## Finding the biaxial strain in the (001) plane that gives MnWMoB2 (Cmmm) the wanted maximum atomic spin moment

The task was to determine the biaxial strain in the (001) plane that brings the maximum atomic spin moment of MnWMoB2 (Cmmm) to 1.66 μB within 0.01 μB. I used PBEsol in VASP 6.6.1 for this. As it stands, we can compute results at -2.25, -1.5, -0.75 and 0 % and at no other settings.

I began at 0 %, which gave 1.84 μB. With the extreme setting of the first run giving too high a result, every remaining candidate lay on a single side of it. Of these, -1.5 % was tried next, and the calculation returned 1.73 μB. A linear estimate from the last two runs places the target at about -2.45 %. I ran the nearest available setting, -2.25 %, and obtained 1.66 μB. With this result the target is met within the tolerance, after three runs.

For completeness, the table below gives every run, in the order in which it was carried out.

```
strain (%)  max. spin moment of an atom (μB)
0                                       1.84
-1.5                                    1.73
-2.25                                   1.66
```